This part of the data set asks at which pressure the density of ZrC (rock salt) reaches 6.77 g/cm³, within 0.01 g/cm³. The answer comes from calculations with PBEsol in VASP 6.6.1. Calculations exist at 0, 1.5, 3 and 6 GPa. Settings in between were not run.

Starting at 6 GPa, the calculation gives 6.89 g/cm³. We know that pressure raises the density. With the value so far too high, the next run is placed at 1.5 GPa. It gives 6.77 g/cm³. This meets the target of 6.77 g/cm³ within the tolerance. The search took two runs in total.